Here we look for a crystal among 9 crystals that contain magnesium with a Debye temperature of 213 K, within 7 K, calculating the Debye temperature with HSE06 in the unnamed code candidate by candidate.

The table below gives the known mean atomic mass for each candidate.

<table>
<tr><th>candidate</th><th>mean atomic mass (u)</th></tr>
<tr><td>BaMgGa3 (I-4m2)</td><td>74</td></tr>
<tr><td>Mg2Cd3Se5 (I-4m2)</td><td>78</td></tr>
<tr><td>MgTa2O6 (C2/m)</td><td>54</td></tr>
<tr><td>MgBe7C4 (P-43m)</td><td>11</td></tr>
<tr><td>Mg2Cd3Te5 (I-4m2)</td><td>102</td></tr>
<tr><td>Y3Mg2Sn (P-3m1)</td><td>72</td></tr>
<tr><td>Mg2Cd2Te3S (Cm)</td><td>86</td></tr>
<tr><td>MgSiSbAs (I2_12_12_1)</td><td>62</td></tr>
<tr><td>Mg2Cd3S5 (I-4m2)</td><td>55</td></tr>
</table>

Earlier results for crystals that contain magnesium show that those with a higher mean atomic mass mostly have a lower Debye temperature, which helps guide the choice.

First up is Mg2Cd3Te5, with a result of 174 K.

Too low. Moving to a lower mean atomic mass, the next choice is Mg2Cd2Te3S (86 u), which yields 195 K.

Drawing a straight line through the two latest results, the target should lie near a mean atomic mass of 72 u. The closest remaining candidate is Y3Mg2Sn (72 u), which yields 298 K.

A linear estimate from the last two results points to a mean atomic mass of about 84 u. Mg2Cd3Se5, at 78 u, is the nearest of those left, and its result is 210 K.

The result falls within the tolerance, so this crystal is the answer and no more candidates need checking.